The task is to pick out, from 11 crystals of two elements, one with a minimum direct gap of 1.8 eV within 0.1 eV. The candidates are calculated singly with r2SCAN in the unnamed plane-wave code. All geometries come from an earlier relaxation with rVV10.

Here is the mean atomic mass of each candidate, which we already know:

| candidate | structure | mean atomic mass (u) |
|---|---|---|
| SnO | Pmn2_1 | 67.4 |
| SnSe | Pnma | 98.8 |
| AlN | P6_3/mmc | 20.5 |
| Sb2Se3 | Pnma | 96.1 |
| ScCl3 | R-3 | 37.8 |
| GeS | Pnma | 52.3 |
| SnO | wurtzite | 67.4 |
| GaN | P6_3/mmc | 41.9 |
| MoO3 | Pnma | 36.0 |
| SnO | Cmce | 67.4 |
| BN | P-6m2 | 12.4 |

For crystals of two elements, past results suggest that a smaller minimum direct gap usually comes with a higher mean atomic mass. We pick candidates with that in mind.

Starting with AlN, we get a minimum direct gap of 3.1 eV. Too high. Going to a higher mean atomic mass, we tried GeS (52.3 u) and got 1.6 eV. A linear estimate from the last two results points to a mean atomic mass near 48.1 u. The nearest remaining candidate is GaN (41.9 u), which gives 1.9 eV. So this is the crystal we were looking for, and the search ends after three runs.